Our task is to find the biaxial strain in the (110) plane at which CsCaCl3 (cubic perovskite) has a band gap of 6.30 eV, within 0.01 eV. We shall do this by running HSEsol calculations in VASP 6.6.1. Note for beginners: the structures were not relaxed with the same method. That step was done beforehand with PBE. We are limited to a fixed set of settings here, namely -3, -1.5, 0, +1.5 and +3 %, so no other values can be chosen.

Starting at 0 %, we obtain 6.50 eV. This is above the target. To see which way to move, we need a second run, so we try +3 % and get 6.30 eV. This lies within the tolerance, so the search is finished after two runs.